Among 10 films with (010) faces, find one with an electron affinity of 1.1 eV (tolerance 0.1 eV). Calculations: r2SCAN in VASP, one candidate per run. Relaxation was done separately, with PBEsol.

Previous calculations provide the band gap for each candidate, listed below.

```
candidate       crystal structure    film  band gap (eV)
InBr(010)                    Cmcm  18.1 Å          1.178
In3SbAsP(010)                Imm2   8.7 Å          0.985
Ga2AsP(010)                    Cm   5.9 Å          1.177
Ge3TeSeS(010)                  Cm   7.9 Å          0.919
Li4BrCl3(010)                C2/m   9.1 Å          5.524
SnSiO4(010)                    Pc  16.0 Å          3.287
SnS(010)                     Pnma   4.0 Å          1.465
BaCSNCl(010)               P2_1/m   9.1 Å          4.429
Cs2RbKS6(010)                  Cm  15.3 Å          1.740
Sb4Te3Se3(010)               C2/m   8.3 Å          1.027
```

Earlier results for films with (010) faces show that a larger band gap mostly goes with a smaller electron affinity, which guides the choice here.

I started with BaCSNCl(010). Its electron affinity comes out as 1.5 eV. Too high. A larger band gap should help, so Li4BrCl3(010) (5.524 eV) comes next and yields 1.2 eV. It matches 1.1 eV, which ends the search after two runs.